This workflow looks for the share of Co replaced by In that brings the lattice parameter c of LiCoO2 (R-3m) to 14.950 Å, with a tolerance of 0.050 Å. The calculations use r2SCAN in the unnamed plane-wave code. Runs are available only at the following settings: 0, 33.3, 66.7 and 100 %.

The starting point is 66.7 %, and the result there is 14.601 Å.

This is below the target, and a single run does not show which way to move, so a second run is made at 0 %. It gives 13.945 Å.

Since the value moved further from the target, the direction is reversed and the next run is at 100 %. The result is 14.964 Å.

That is close enough to the target of 14.950 Å, and the search stops after three runs.

An interpolation between the runs puts the point of exactly 14.950 Å at about 98.7 %.